## Which of the crystals that contain indium has the wanted maximum zone-centre phonon frequency without LO shift

We search 15 crystals that contain indium for one with a maximum zone-centre phonon frequency without LO shift of 508 cm⁻¹, within 20 cm⁻¹. One candidate at a time is calculated with MACE-MPA-0 in MACE 0.3.16.

The following table gives the volume per atom of the candidates, taken from earlier calculations.

```
candidate	structure	volume per atom (Å³)
In2BiSb	R3m	37.7
Ga4InAs5	R3m	24.9
Zr4Hf3In	Pmm2	22.8
GdLuIn2	Heusler	26.5
Ti12In2SiSn	P-6m2	17.4
In4Sb3P	P-43m	33.5
ScAl2InO6	P-3m1	10.9
Ga3InN4	I4/mmm	10.6
Sc2GaInS6	R3	20.9
AlGa4InAs6	Cm	24.6
ScAlIn2N4	I-4m2	11.6
In3Au2	P-3m1	24.0
In2Ni3Sn	P6/mmm	17.5
InAu	P4/mmm	21.1
Al3GaIn2P6	Cm	22.6
```

For crystals that contain indium, earlier results give a useful rule: when the volume per atom is larger, the maximum zone-centre phonon frequency without LO shift is mostly lower. The choice below follows this rule.

Candidate 1 is InAu, with a calculated maximum zone-centre phonon frequency without LO shift of 83 cm⁻¹. The value is short of the target, so a crystal with a smaller volume per atom comes next. For Ga3InN4, with 10.6 Å³, the result is 568 cm⁻¹. Linear estimate: a volume per atom of about 11.9 Å³. Nearest candidate left: ScAlIn2N4, with 11.6 Å³. Result: 506 cm⁻¹. The value is within the tolerance. This crystal is therefore the one sought, and the search ends after three runs.